## Finding the pressure at which La2MnAlO6 (P4/mmm) reached the net spin moment per atom we wanted

The question was at which pressure the net spin moment per atom of La2MnAlO6 (P4/mmm) would reach 0.331 μB, within 0.001 μB, and we answered it with PBEsol calculations in VASP. Only the settings 0, 4, 8 and 16 GPa are admissible for the calculations.

We started at 0 GPa and got 0.333 μB.

That first run, at the outermost setting, gave a value that was too high. Nothing lay past it, so we went the other way to 8 GPa, and the result was 0.326 μB.

Joining the last two results with a straight line pointed to about 2.3 GPa for the target. The run at 4 GPa, the nearest available setting, gave 0.331 μB.

That landed within the tolerance, which ended the search.